**Search among crystals that contain hafnium for a specified formation energy**

This memo reports a search among 15 crystals that contain hafnium for one with a formation energy of −3.01 eV/atom, to within 0.10 eV/atom. Candidates are calculated one after another with SevenNet-0 using SevenNet 0.13.0.

The table below lists the mean nearest-neighbour distance of each candidate, taken from earlier calculations.

```
candidate	structure	mean nearest-neighbour distance (Å)
HfSnS4	R-3m	2.6780
HfGeN2	P4/mmm	2.2534
Zr2HfSnO8	P-42m	2.0646
SrSc2HfO6	P4/mmm	2.1407
HfTiTaN3	Imm2	2.1918
ZrHf3N4	Imm2	2.2645
HfTiO4	P2/c	1.9628
Sc4ZrHfO10	Amm2	2.0580
Hf2TiTaSi4	Pm	2.5373
Hf3GeO8	Pmmm	2.0277
Hf2TiNb2N5	Immm	2.1891
YHfNi4	F-43m	2.6154
ZrHf2TaO8	Pmm2	2.0626
HfTaNb2O8	Pmmm	2.0533
Hf4C3O	R-3m	2.2552
```

Guided by earlier results for crystals that contain hafnium, where a larger mean nearest-neighbour distance mostly came with a higher formation energy, the search picks candidates accordingly. Run 1: ZrHf2TaO8, with −3.20 eV/atom. With the result too low, the search moves to Zr2HfSnO8, whose mean nearest-neighbour distance is 2.0646 Å, a larger value. It yields −2.94 eV/atom. Since this crystal fits, the search stops after two runs.